The question here is simple: which strain along [1-100] under uniaxial stress gives TiSi3O8 (R3m) a volume per atom of 18.995 Å³, to within 0.080 Å³? We answer it step by step with PET-OMat-S calculations in UPET. Each calculation has to use one of the settings listed here: -4.5, -3, -1.5 and 0 %.

A first run at -3 % returns 17.754 Å³. So far the value is too low. Since stretching a crystal usually gives it more volume, the next setting to try is 0 %, which gives 19.013 Å³. That is close enough to the target of 18.995 Å³, and we can stop. An interpolation between the runs suggests that exactly 18.995 Å³ lies at about -0.04 %.